### Tuning the volume per atom of Fe3C (Pnma) by changing the biaxial strain in the (001) plane

Here we want to know what biaxial strain in the (001) plane brings the volume per atom of Fe3C (Pnma) to 8.96 Å³, within a tolerance of 0.01 Å³. Each step is a calculation with PBEsol using VASP. Keep in mind that runs can only be done at the following settings: -2.4, -1.6, -0.8 and 0 %.

The first calculation, at 0 %, gives 9.03 Å³.

So far the value is too high. Since stretching a crystal usually gives it more volume, the next setting should lie on the side this points to, so we try -0.8 %. It gives 8.97 Å³. That is within the tolerance of the target, so the search is finished.